Using UPET 0.3.1 and PET-OMAD-S, we look for the pressure at which the calculated mean nearest-neighbour distance of YSc4Al2N7 (R3m) equals 2.13 Å, allowing a deviation of 0.01 Å. Only 0, 4, 8, 12 and 16 GPa are available as settings for the runs, and any answer must be chosen from among them.

We begin with a run at 0 GPa, which gives 2.19 Å.

Since the value is too high and pressure usually brings the atoms closer together, there is no need to test settings on the other side. The next run, at 4 GPa, produces 2.17 Å.

A straight line through the last two runs reaches the target at about 12.0 GPa. The nearest available setting is 12 GPa, and it gives 2.15 Å.

Fitting a straight line through the last two runs, we expect the target at about 20.0 GPa, so the next run is at 16 GPa, the nearest possible setting. It gives 2.13 Å.

Since the value now falls within the tolerance, no further runs are needed, and the search finishes after four runs.